**Biaxial strain in its plane as a control parameter for the minimum direct gap of GeSn3Se7S (single layer)**

Calculations with HSE06+D3(BJ) in VASP are used to locate the biaxial strain in its plane at which GeSn3Se7S (single layer) has a minimum direct gap of 1.20 eV, within 0.01 eV. Before these calculations, all structures were relaxed with PBEsol. Calculations are available only at -1, 0, +1 and +2 %.

Beginning at 0 %, the calculation returns 1.25 eV.

This is too high, and a single run does not show which direction lowers it, so a second run is made at −1 %. It gives 1.20 eV.

This satisfies the tolerance around the target 1.20 eV, and the search concludes after two runs.